Identification of a crystal with a given formation energy among crystals of three elements

The question addressed was which of 14 crystals of three elements attains a formation energy of −3.471 eV/atom, within 0.080 eV/atom. The formation energy was calculated successively for single candidates, using PBEsol+D3 with SIESTA.

Values of volume per atom from earlier calculations are collected below for all candidates.

| candidate | volume per atom (Å³) |
|---|---|
| GaCuSe2 (I-42d) | 21.3 |
| Al2CS (P3m1) | 15.3 |
| Ga4AsP3 (P-43m) | 20.7 |
| KSbO3 (R-3) | 15.6 |
| Ga4Se3S (R3m) | 23.5 |
| NaMgF3 (Pnma) | 11.4 |
| CdHg2Se3 (Cm) | 28.1 |
| CdGeP2 (I-42d) | 22.0 |
| CdSnO3 (R3c) | 12.6 |
| MgB2Cl8 (P-3m1) | 23.4 |
| In3AsP2 (Cm) | 26.3 |
| GaTlSe2 (I4/mcm) | 25.1 |
| ZnPbI4 (P3m1) | 34.5 |
| SrCaO4 (I422) | 12.3 |

Among crystals of three elements, a larger volume per atom has mostly been found together with a higher formation energy in earlier results. The choice of the next candidate is guided by this. CdSnO3 was calculated first, yielding a formation energy of −1.545 eV/atom. Since the last result was too high, a candidate with a smaller volume per atom was taken. For NaMgF3 (11.4 Å³), −3.446 eV/atom was obtained. This crystal meets the tolerance and is recorded as the result of the search, which required two runs.